Screening crystals of two elements for a target mean nearest-neighbour distance

This section describes a search among 13 crystals of two elements for one whose mean nearest-neighbour distance equals 1.9938 Å, within 0.0500 Å. Each candidate is calculated individually with MS2 in GPAW 26.7.0. The following table lists the candidates and their known mean atomic mass.

```
candidate,structure,mean atomic mass (u)
VW,CsCl type,117.39
BN,NiAs type,12.41
LiH,rock salt,3.97
AgHg,CsCl type,154.23
TiH2,fluorite,16.63
SiO2,P4_12_12,20.03
Re2W,I4/mmm,185.42
BN,WC type,12.41
AlCu,CsCl type,45.26
NaI,rock salt,74.95
ZnO,zinc blende,40.69
BN,rock salt,12.41
ScP,rock salt,37.97
```

Earlier results for crystals of two elements show that those with a higher mean atomic mass mostly have a larger mean nearest-neighbour distance. This relation is used to guide the choice of candidates.

For BN (NiAs type), the first crystal considered, the calculation gives 1.7457 Å.

Being below the target, this result points to a crystal with a higher mean atomic mass. ZnO, whose mean atomic mass is 40.69 u, gives 1.9763 Å.

This crystal meets the criterion, and no further candidates need to be examined.